# Choice of biaxial strain in the (0001) plane for a required volume per atom in Al2InP3 (P3m1)

This memo tracks a search on Al2InP3 (P3m1). The biaxial strain in the (0001) plane is varied until the volume per atom is 22.748 Å³ within 0.060 Å³. All runs use GFN1-xTB in tblite 0.8.0. The calculations cover -3.6, -2.4, -1.2 and 0 %. No other settings are available.

Start at 0 %. Result: 23.096 Å³. Current result: too high. From physics, stretching a crystal usually gives it more volume. So the search moves to -2.4 %. Result: 22.354 Å³. A straight line through the last two runs reaches the target at about -1.1 %. The nearest available setting is -1.2 %. It gives 22.724 Å³. That meets the target of 22.748 Å³ within the tolerance. No further runs are needed.